### Finding the biaxial strain in the (10-10) plane at which Ti (hcp) reaches a given strain normal to the plane

We searched for the biaxial strain in the (10-10) plane that brings the strain normal to the plane of Ti (hcp) to -1.61 % within 0.20 %, using PBEsol in the unnamed code. The calculations are limited to -2.4, -1.2, +1.2 and +2.4 %.

A first calculation at -1.2 % yields 1.17 %. +1.2 % is run next, because the value is too high and a crystal that is stretched in a plane usually gets thinner across it. It gives -1.05 %. The step helped but fell short. A run further on, at +2.4 %, gives -2.14 %. No setting meets the target. +1.2 % and +2.4 % are neighbouring settings whose results bracket -1.61 %, but neither is within tolerance. The closest is +2.4 %, with -2.14 %, and a straight line between the two reaches the target at about +1.8 %.

The runs described above, in sequence:

```
strain (%)  normal strain (%)
-1.2                     1.17
1.2                     -1.05
2.4                     -2.14
```